Among 15 crystals that contain barium, we look for one with a formation energy of −1.1699 eV/atom, within 0.1000 eV/atom. Each candidate is calculated in turn with PBEsol in GPAW 26.7.0.

The table below gives the known mean atomic mass of every candidate.

<table>
<tr><th>candidate</th><th>structure</th><th>mean atomic mass (u)</th></tr>
<tr><td>Ba3Pb2</td><td>P4_32_12</td><td>165.3</td></tr>
<tr><td>BaHgAs</td><td>P6_3/mmc</td><td>137.6</td></tr>
<tr><td>BaMnCu2</td><td>P4/mmm</td><td>79.8</td></tr>
<tr><td>BaCaSn2O6</td><td>I-42m</td><td>51.1</td></tr>
<tr><td>BaSrZnTeO6</td><td>F-43m</td><td>51.4</td></tr>
<tr><td>BaGe2P2</td><td>I4/mmm</td><td>68.9</td></tr>
<tr><td>BaO2</td><td>I4/mmm</td><td>56.4</td></tr>
<tr><td>Ba2AsCl</td><td>R-3m</td><td>96.3</td></tr>
<tr><td>Ba2LaSbO6</td><td>C2/m</td><td>63.1</td></tr>
<tr><td>Ba2TiTe4</td><td>I4/mmm</td><td>119.0</td></tr>
<tr><td>Ba2TaAsO6</td><td>P4/mmm</td><td>62.7</td></tr>
<tr><td>Ba3ZrHf2O9</td><td>P-3m1</td><td>66.9</td></tr>
<tr><td>BaZn3Ga</td><td>I4mm</td><td>80.6</td></tr>
<tr><td>Ba3GeS4</td><td>Pm-3m</td><td>76.6</td></tr>
<tr><td>BaSrBiCl</td><td>P4/mmm</td><td>117.3</td></tr>
</table>

The choice of candidate follows a pattern seen earlier for crystals that contain barium. Where the mean atomic mass is higher, the formation energy is mostly higher as well. The calculation for Ba2TaAsO6, the first candidate, gives −2.5301 eV/atom. Too low. The next candidate should have a higher mean atomic mass, so we take BaSrBiCl (117.3 u). Its result is −1.5107 eV/atom. The last two results, joined by a straight line, reach the target at a mean atomic mass of about 135.6 u. Next comes BaHgAs, the closest left at 137.6 u, which gives −0.6763 eV/atom. Based on a straight line through the last two values, the target lies at a mean atomic mass of approximately 125.6 u. The closest candidate not yet calculated is Ba2TiTe4, at 119.0 u, and its result is −1.2089 eV/atom. After four runs, Ba2TiTe4 gives −1.2089 eV/atom and meets the target.